The band gap of GeSnSeS (P2_1/m) should reach 0.63 eV, within 0.02 eV. The biaxial strain in the (001) plane needed for this is found from rev-vdW-DF2 calculations in VASP 6.6.1. Calculations are available only at the following settings: -1.5, -1, -0.5 and 0 %.

The run at -1.5 % comes first and gives 0.32 eV. Because the first setting lay at the limit of the range and the value came out too low, only one side is left to search. The run at -0.5 % gives 0.53 eV.

The last two runs, joined by a straight line, meet the target at about -0.02 %. The run at 0 %, the nearest available, gives 0.63 eV. With this value inside the tolerance, the search is complete after three runs.